We determine, through calculations with PBE+D3(BJ) in VASP 6.6.1, the strain along [010] under uniaxial stress at which the density of Ga3In5Te3Se5 (Cm) equals 5.55 g/cm³ within 0.01 g/cm³. Only the settings -3, -2, -1 and 0 % were available for the calculations, and any answer must be drawn from them.

The search opens with a run at 0 %, which gives 5.47 g/cm³. The value so far was too low. Because stretching a crystal usually lowers its density, the next run used -2 %, which gave 5.52 g/cm³. From the last two runs, a linear estimate puts the target at roughly -3.2 %. At -3 %, the closest setting available, the result is 5.55 g/cm³. The value is therefore acceptable, and the search concludes after three runs in total.